Crystals with the cubic perovskite structure screened for a given bulk modulus

The task was to find which of 9 crystals with the cubic perovskite structure had a bulk modulus of 37.70 GPa, within 2.00 GPa. The bulk modulus was calculated with PET-MAD-S 1.6 in UPET 0.3.1 for one candidate at a time. We started from the formation energy of the candidates, which earlier calculations had already provided, as given below.

```
candidate  formation energy (eV/atom)
RbPbI3                          −1.24
TlPbI3                          −0.76
KGeI3                           −0.96
BaNaF3                          −3.64
NaMgF3                          −3.49
LiSrH3                          −0.59
CsScCl3                         −2.24
CsPbI3                          −1.32
CsCdF3                          −2.75
```

Earlier results for crystals with the cubic perovskite structure showed that those with a higher formation energy mostly had a lower bulk modulus, and this guided the choice of candidates. The search began with TlPbI3. Its bulk modulus was calculated as 17.21 GPa. Because the last result was too low, CsPbI3, with a lower formation energy of −1.32 eV/atom, was calculated next and gave 15.46 GPa. With CsPbI3, the result moved away from the target although the rule of thumb suggested otherwise, so the formation energy was not the only factor at work. The search continued. With the result too low, we chose CsScCl3, whose formation energy of −2.24 eV/atom was lower. Its calculation gave 37.70 GPa. This was the crystal in question, found after three runs.